I searched 10 crystals that contain bromine for one with a band gap of 0.83 eV, allowing 0.20 eV either way. The band gap of each candidate came from a separate PBE calculation in GPAW 26.7.0. We already have the formation energy of each candidate from previous calculations. They are:

| candidate | formation energy (eV/atom) |
|---|---|
| CsKBr2 (R-3m) | -1.86 |
| MnH4Br2O2 (C2/m) | -0.97 |
| Rb2SrCaBr6 (P2_1/c) | -2.08 |
| In2Ag4BrCl5 (P3m1) | -0.55 |
| ZrWPBr (Pmm2) | -0.42 |
| In4Tl4I3Br4Cl (I4mm) | -0.74 |
| Cs2CuAsBr6 (Fm-3m) | -1.06 |
| Y2CdP2Br2 (R3m) | -1.20 |
| Au2BrCl (P4/mmm) | 0.32 |
| Cs2Sn2I3Br3 (Pmmm) | -1.19 |

Earlier results for crystals that contain bromine show that those with a higher formation energy mostly have a smaller band gap. That gives a sensible way to choose which candidate to try. For the first run I took ZrWPBr, and the result is 0.00 eV. That is too low, so the next candidate should have a lower formation energy: In4Tl4I3Br4Cl, with a formation energy of -0.74 eV/atom. It gives 1.55 eV. The last two results, joined by a straight line, reach the target at a formation energy near -0.59 eV/atom. In2Ag4BrCl5 is the nearest remaining candidate, at -0.55 eV/atom, and comes out at 1.46 eV. So the search ends here with no hit. It is worth seeing how that conclusion is reached. The results and the guiding rule together say the wanted crystal should have a formation energy between -0.55 eV/atom and -0.42 eV/atom, and when I checked the candidates we had not run yet, none of them fell between those values. The closest result was In2Ag4BrCl5's, at 1.46 eV.